Which biaxial strain in the (11-20) plane gives GaAlN2 (P3m1) a volume per atom of 11.3 Å³? A result within 0.1 Å³ counts as a hit. Runs are made with PBEsol in Quantum ESPRESSO. The runs are limited to -1, 0, +1 and +2 %.

The first setting tried is 0 %. It yields 10.9 Å³.

Our value is too low. It is known that stretching a crystal usually gives it more volume. This points to +2 % as the next setting. With +2 %, the value is 11.3 Å³.

The tolerance is met. The search took two runs in total.